The aim is the biaxial strain in the (001) plane giving TiAlAs (Fdd2) a mean nearest-neighbour distance of 2.674 Å, within 0.004 Å, found by optB88-vdW calculations in VASP. The runs are restricted to 0, +1.2, +2.4 and +3.6 %.

The search starts at 0 %, with 2.647 Å. The result is too low, and because stretching a crystal usually moves its atoms apart, the correction points toward +2.4 %. The run there gives 2.705 Å. A linear estimate places the target at about +1.1 %. The run at the nearest setting, +1.2 %, yields 2.676 Å. The result matches the target of 2.674 Å within the tolerance, so the search ends after three runs.